## A search over the share of Ge replaced by C for a target lattice parameter c of Si5Ge6Sn (Pm)

Calculations with r2SCAN in VASP are used to find a share of Ge replaced by C for Si5Ge6Sn (Pm). At that setting, the lattice parameter c should equal 9.44 Å within 0.10 Å. Runs are possible at 0, 16.7, 66.7, 83.3 and 100 %, and at no other setting.

At 83.3 %, the starting point, the value is 8.16 Å.

This is too low. One run does not show which way to go. A second run is therefore made at 16.7 %. It gives 9.43 Å.

This is within the tolerance. No further run is needed.